The search covers 9 crystals that contain oxygen. The target is a band gap of 2.10 eV with a tolerance of 0.10 eV, and each candidate is calculated singly with vdW-DF-cx in VASP 6.6.1. The geometries used here come from an earlier relaxation with HSE06. The candidates and their known mean atomic masses are listed below.

```
candidate  structure  mean atomic mass (u)
BaCaTi2O6       Pmm2                    37
InCuO2          R-3m                    53
MgGeO3           R-3                    29
BaSrTi2O6       Pmm2                    42
SnO2            Pbcn                    50
ScTaO4          P2/c                    48
BaTi2PbO6       Pmm2                    54
SnO2          rutile                    50
ScVO4         I4_1/a                    27
```

In crystals that contain oxygen, the band gap and the mean atomic mass have mostly varied in opposite directions in earlier results. The search relies on this tendency when choosing candidates.

The search starts with SnO2 (rutile), which gives 1.16 eV. Since the result is too low, a candidate with a lower mean atomic mass is chosen. BaSrTi2O6 has a mean atomic mass of 42 u and gives 2.17 eV. With this result the sought crystal is found. The search is complete.